Finding the biaxial strain in the (0001) plane that gives SnC (R3m) a chosen minimum direct gap

The question here is at which biaxial strain in the (0001) plane the minimum direct gap of SnC (R3m) reaches 0.766 eV, to within 0.010 eV. We answer it with PBE calculations in the unnamed code. Keep in mind that the search is limited to the settings -1.5, -0.75, 0, +0.75 and +1.5 %, because runs can only be carried out at these.

To start, we try 0 %, which gives 0.691 eV. The value is below the target. With only one point we cannot yet say in which direction to move, so we try −1.5 % next and get 0.760 eV. This meets the target within the tolerance, and the search stops here. All together, two runs were made.